**Search over pressure for a prescribed lattice parameter a of HfBrN (Pmmn)**

This search determines the pressure that brings the lattice parameter a of HfBrN (Pmmn) to 3.528 Å, within 0.003 Å. Calculations use PBE+D3(BJ) and are performed in GPAW 26.7.0. Runs are available only at the following settings: 0, 2, 4, 6 and 8 GPa.

First run: setting 0 GPa, result 3.563 Å.
The current result is too high. It is known that pressure usually shortens the lattice parameters. Accordingly, 4 GPa is chosen next. Result: 3.526 Å.
This value lies within the tolerance around the target of 3.528 Å, so the search stops here.